For TiGe2O6 (C2), the biaxial strain in the (010) plane is sought at which the minimum direct gap equals 4.14 eV to within 0.01 eV. The runs use PBE in VASP 6.6.1. Calculations can be done at -3, -2, -1 and 0 % and at no other setting.

The first run, at 0 %, gives 4.07 eV. A value that is too low at the outermost setting leaves a single direction open. The search therefore continues with -1 % and obtains 4.11 eV. A straight line through the last two runs reaches the target at about -1.7 %. The nearest setting available is -2 %, which gives 4.14 eV. With this value the target of 4.14 eV is met, and no further run is needed.